Search over biaxial strain in the (001) plane for a target volume per atom of KLaZr2O6 (I-42m)

For KLaZr2O6 (I-42m), the biaxial strain in the (001) plane is sought at which the volume per atom equals 13.89 Å³ to within 0.03 Å³. The runs were made in SevenNet 0.13.0 with SevenNet-l3i5. For this question, results can be obtained at -3.6, -2.4, -1.2 and 0 % only.

A first run was made at 0 %, giving 14.32 Å³. Because stretching a crystal usually gives it more volume, a value that is too high indicates on which side the next setting should lie. The run is therefore made with −2.4 %. It gives 13.87 Å³. This agrees with the target of 13.89 Å³ within the tolerance. The search is therefore completed, after two runs. From interpolation between the runs, exactly 13.89 Å³ is estimated to occur at about −2.29 %.